## Which of the yttrium-doped crystals that contain oxygen meets a set change in volume per atom

Which of 10 yttrium-doped crystals that contain oxygen has a change in volume per atom of -0.77 %, within 0.08 %? To answer this, PBEsol calculations in the unnamed code were run for one candidate at a time. For reference, the candidates' distances to the site's neighbours from earlier calculations were as follows.

```
candidate  crystal structure                     defect  mean distance to neighbours (Å)
Bi2SeO2               I4/mmm  Y-doped, cell of 25 atoms                             2.26
BaCaW2O8                 I-4  Y-doped, cell of 48 atoms                             2.41
La3NbO7                 Pnma  Y-doped, cell of 44 atoms                             2.31
CaSO4                   Cmcm  Y-doped, cell of 48 atoms                             2.45
CaZnO2                  P3m1  Y-doped, cell of 48 atoms                             2.13
HfNb3O6                  R-3  Y-doped, cell of 40 atoms                             2.21
Sr2GeO4                 Ama2  Y-doped, cell of 28 atoms                             2.20
La2Ti2O7              Cmc2_1  Y-doped, cell of 44 atoms                             2.67
ThSiO4              I4_1/amd  Y-doped, cell of 48 atoms                             2.37
BaZrO3                I4/mcm  Y-doped, cell of 40 atoms                             2.20
```

Earlier results for yttrium-doped crystals that contain oxygen showed that those with a larger distance to the site's neighbours mostly had a smaller change in volume per atom. This trend guided the choice of candidates.

The search began with Y-doped CaZnO2, which gave 0.13 %.

Above target, so the search moved to a larger distance to the site's neighbours: Y-doped Bi2SeO2 (2.26 Å) gave -0.70 %.

This crystal met the target, so the search stopped here.